This search looks for the isotropic strain at which the pressure of HfO2 (fluorite) equals −12.1 GPa, with a tolerance of 1.0 GPa. The calculations are done with LDA in the unnamed code. Results can be obtained at -3, -2.5, -2, -1.5, -1, +0.5, +1.5, +2 and +2.5 %, but not at intermediate settings.

A first calculation at +0.5 % yields −4.1 GPa. The value so far is too high. Since compressing the lattice raises the pressure, the next setting is +2.5 %. It gives −17.9 GPa. The last two runs, joined by a straight line, meet the target near +1.66 %. Of the available settings, +1.5 % is closest. It gives −11.5 GPa. With the target at −12.1 GPa, the result falls within the tolerance. The search therefore stops.

All runs are collected in the following table, in chronological order.

| strain (%) | pressure (GPa) |
|---|---|
| 0.5 | −4.1 |
| 2.5 | −17.9 |
| 1.5 | −11.5 |